## Finding the pressure that gives AlInSe3 (R-3c) the lattice parameter a we want

The question here is simple: which pressure gives AlInSe3 (R-3c) a lattice parameter a of 6.688 Å, to within 0.007 Å? We answer it step by step with PET-OMat-S+D3(BJ) calculations in UPET. We are limited to a fixed set of settings here, namely 0, 2, 4, 6 and 8 GPa, so no other values can be chosen.

At 0 GPa, the first run comes out at 6.733 Å. With the value currently too high, we can use the fact that pressure usually shortens the lattice parameters. This points us to 4 GPa, which gives 6.656 Å. Fitting a straight line to the last two runs puts the target at about 2.3 GPa. Running at the nearest available setting, 2 GPa, we obtain 6.691 Å. This lies within the tolerance, so the search is finished after three runs.